### A search among crystals of three elements for a prescribed band gap

The task is to identify which of 15 crystals of three elements has a band gap of 3.19 eV, within 0.10 eV. The band gap is calculated with MS2 in GPAW, one candidate at a time. Structural relaxation was carried out beforehand with a different method, PBEsol.

For all candidates, the mean atomic mass is available in advance, as shown below.

```
candidate         mean atomic mass (u)
Ga3As2P (P3m1)                    65.0
LaNbO4 (P-4m2)                    49.3
NaInH4 (R-3m)                     23.6
TiAl10W (P312)                    41.8
In2TeS (R-3m)                     97.3
ZrSO (P2_13)                      46.4
InAlSb2 (P-4m2)                   96.3
SiGeO4 (Pmmm)                     27.5
Hf3Si3N8 (P-6)                    52.3
Hg2SeS (Cm)                      128.1
Ta2VN3 (P-62m)                    75.8
HfGaCo (P-62m)                   102.4
Ge2N2O (Cmc2_1)                   37.9
ScAlN2 (P3m1)                     25.0
AlIn2Sb3 (I-4m2)                 103.7
```

For crystals of three elements, earlier results indicate that the band gap is mostly smaller where the mean atomic mass is higher. This trend is used to choose the next candidate. The first calculation, for ZrSO, gives 2.83 eV. Since the result is too low, the search moves to a lower mean atomic mass. The candidate Ge2N2O, whose mean atomic mass is 37.9 u, gives 3.14 eV. Accordingly, this is the crystal sought, and the search is concluded.